### Finding the biaxial strain in the (001) plane that gives HfTiPb2O6 (Pmm2) a chosen minimum direct gap

This part searches for a value of the biaxial strain in the (001) plane that brings the minimum direct gap of HfTiPb2O6 (Pmm2) to 3.917 eV. Results within 0.005 eV count as a match. The method is GLLB-SC, and the program is GPAW. The structures used here come from an earlier relaxation with LDA. The calculations can only be done at -3, -2, -1 and 0 %.

The first calculation is at 0 %. The result is 3.951 eV. A value above the target at the end of the range leaves only one direction open. The run with -1 % comes next and gives 3.928 eV. The value moved toward the target, but it did not reach it. So I went further, to -2 %. The result is 3.904 eV. Between -2 % and -1 % there is no further setting. The target of 3.917 eV lies between their two results. Still, both are outside the tolerance. Of the two, -1 % comes closest with 3.928 eV. A linear estimate gives about -1.5 % for the target.